The question is this. At which pressure does the minimum direct gap of CsGaO2 (Fd-3m) reach 3.944 eV, within 0.060 eV? We answer it with calculations using PBEsol in ABINIT. Runs can only be made at 0, 5, 10 and 15 GPa.

We start at 5 GPa. The result is 3.534 eV. We are below the target so far. To learn which way to go, we calculate at 0 GPa as well, which gives 3.069 eV.

From the last two points, a straight line predicts the target at roughly 9.4 GPa. At 10 GPa, the nearest available setting, we get 3.924 eV. This meets the target of 3.944 eV within the tolerance. The search took three runs.